Reaching a chosen density in PbS (rock salt) by adjusting the share of Pb replaced by Sn

We determine the share of Pb replaced by Sn at which the density of PbS (rock salt) reaches 4.9 g/cm³ within 0.1 g/cm³, using PBE calculations in SIESTA. Runs are available at 0, 25, 50, 75 and 100 % and at no intermediate values.

A first calculation at 75 % returns 5.5 g/cm³.

The value exceeds the target. Since a single run gives no direction, we try 100 % next, obtaining 4.9 g/cm³.

Since this matches the target of 4.9 g/cm³ within the tolerance, no further runs are needed.